Pressure as a control parameter for the lattice parameter a of Al3InN4 (P-43m)

Calculations at the PET-MAD-S 1.6 level with UPET 0.3.1 were used to find the pressure for which the lattice parameter a of Al3InN4 (P-43m) equals 4.504 Å to within 0.002 Å. The search is limited to the values 0, 1.5, 3 and 4.5 GPa, at which calculations can be performed.

A first run at 0 GPa gave 4.525 Å.

The value obtained so far was too high. Since pressure usually shortens the lattice parameters, the search moved to 1.5 GPa, which gave 4.514 Å.

Linear estimation from the last two runs gives approximately 2.9 GPa. The calculation was therefore performed at 3 GPa, the nearest setting available, and gave 4.503 Å.

This is within the tolerance, and the search was therefore ended.